The aim was to find which of 14 crystals of three elements had a density of 3.17 g/cm³, within 0.30 g/cm³. The density was calculated for one candidate at a time with PBE in VASP 6.6.1.

The table below gives the known mean atomic mass of every candidate.

```
candidate,structure,mean atomic mass (u)
TiSiO4,Fmmm,23.3
Ti3Bi4O12,I4/mmm,61.7
Cd5TeS4,I-4m2,81.8
Mg3CdTe4,P-43m,87.0
NiPt3Si4,Pmc2_1,94.5
KLiBr2,P4/mmm,51.5
Cu4SnSb10,R3m,106.0
HfTaC2,P4/mmm,95.9
Be4TeO7,F-43m,23.0
ZrTaSi2,R-3m,82.1
Lu2Ga8Fe,P4/mmm,87.6
Pt3As2Se2,I2_13,127.6
Cd3Te2Se,P6_3mc,111.9
LiAsF6,R-3,24.5
```

The choice of candidates followed a trend seen in earlier results for crystals of three elements: where the mean atomic mass was higher, the density was mostly higher as well.

Candidate 1, Mg3CdTe4, gave a density of 4.14 g/cm³. Too high. A lower mean atomic mass was sought, and ZrTaSi2, at 82.1 u, gave 7.46 g/cm³. Against expectation, ZrTaSi2 moved the result away from the target, showing that the mean atomic mass did not account for everything. The search continued. Since the value exceeded the target, KLiBr2 was chosen for its lower mean atomic mass of 51.5 u. Its result was 3.11 g/cm³. It matched 3.17 g/cm³ within the tolerance, which identified it as the crystal looked for. The search took three runs.